A target mean nearest-neighbour distance among crystals of space group R-3 that contain fluorine

Among 8 crystals of space group R-3 that contain fluorine, the task is to find a crystal whose mean nearest-neighbour distance is 1.94 Å to within 0.01 Å. The mean nearest-neighbour distance is calculated with HSE06, in the unnamed code, candidate by candidate.

Listed below is the mean atomic mass of each candidate, known beforehand.

| candidate | mean atomic mass (u) |
|---|---|
| MgTiF6 | 23.3 |
| InPF6 | 32.5 |
| InAsF6 | 38.0 |
| InSbF6 | 43.8 |
| MgZrF6 | 28.7 |
| MnNiF6 | 28.5 |
| MgHfF6 | 39.6 |
| MnCoF6 | 28.5 |

In crystals of space group R-3 that contain fluorine, as earlier results show, a larger mean nearest-neighbour distance mostly accompanies a higher mean atomic mass. The search uses this as a guide.

Candidate one is InSbF6: 2.03 Å.

That is too high. The next candidate has a lower mean atomic mass: InAsF6 (38.0 u), which gives 1.90 Å.

Drawing a straight line through the last two points gives a mean atomic mass of roughly 39.8 u. Nearest among the rest is MgHfF6 (39.6 u), yielding 1.99 Å.

Search closed without a match. On the results so far and the rule guiding the search, the wanted crystal should have a mean atomic mass between 38.0 u and 39.6 u, but none of the untried candidates falls within that range. The nearest result was that of InAsF6, at 1.90 Å.